### Tuning the maximum zone-centre phonon frequency without LO shift of C (single layer) by biaxial strain in its plane

At which biaxial strain in its plane does the maximum zone-centre phonon frequency without LO shift of C (single layer) come to 1356 cm⁻¹, within 20 cm⁻¹? The question is addressed by calculations with GFN1-xTB, carried out in tblite. Because the runs were restricted to -2.4, -1.2, 0, +1.2 and +2.4 %, intermediate settings are not considered here.

At 0 %, the initial calculation yields 1504 cm⁻¹. A second run at +2.4 % serves to find the direction, as the first value is too high. This run yields 1358 cm⁻¹. After two runs, the setting +2.4 % yields 1358 cm⁻¹, which meets the target of 1356 cm⁻¹.